# A target elastic constant C33 among crystals that contain silver

We seek a crystal among 8 crystals that contain silver with an elastic constant C33 of 142.6 GPa, within 6.0 GPa. The elastic constant C33 is computed for one candidate at a time. The calculations use PBEsol in the unnamed plane-wave code.

Earlier calculations give the formation energy of each candidate. The table lists these values.

```
candidate          formation energy (eV/atom)
AgSn3 (P-6m2)                            0.02
Al3Cu2Ag (P4/mmm)                       -0.12
Rb5AgTe3 (P-62m)                        -0.76
Zn2AlAgS4 (I-42m)                       -0.79
Ag2Pd7 (P-31m)                          -0.01
AlAgHg2S4 (I-42m)                       -0.48
Al4Ni3Ag (P4/mmm)                       -0.50
KNa2AgO2 (I4mm)                         -1.00
```

Earlier results for crystals that contain silver show a pattern. Those with a higher formation energy mostly have a higher elastic constant C33. This guides the choice. We start with AlAgHg2S4. The result is 76.8 GPa. The result lies below the target. So we move to a higher formation energy. Ag2Pd7, with -0.01 eV/atom, gives 290.0 GPa. The result lies above the target. So we move to a lower formation energy. Al3Cu2Ag, with -0.12 eV/atom, gives 101.4 GPa. Conclusion: the search finds no crystal. The target is 142.6 GPa. By the results and the search rule, this requires a formation energy between -0.12 eV/atom and -0.01 eV/atom. No untried candidate has a formation energy in that range. Al3Cu2Ag came closest, with 101.4 GPa.